This run series determines the biaxial strain in the (001) plane at which the strain normal to the plane of PaInRu2 (Heusler) reaches -2.0 %, within 0.2 %. Each run is a PBEsol calculation in the unnamed code. The available settings are limited to -1.6, -0.8, +0.8 and +1.6 %.

The starting setting is -1.6 %. The calculated value there is 2.9 %. The value so far is too high. Since a crystal that is stretched in a plane usually gets thinner across it, the next setting is taken from the side this points to. That setting is +0.8 %. It gives -1.1 %.

The linear estimate through the two latest points is +1.34 %. Rounded to an available setting, this is +1.6 %. The calculation there gives -2.0 %. This meets the tolerance. The workflow ends the search.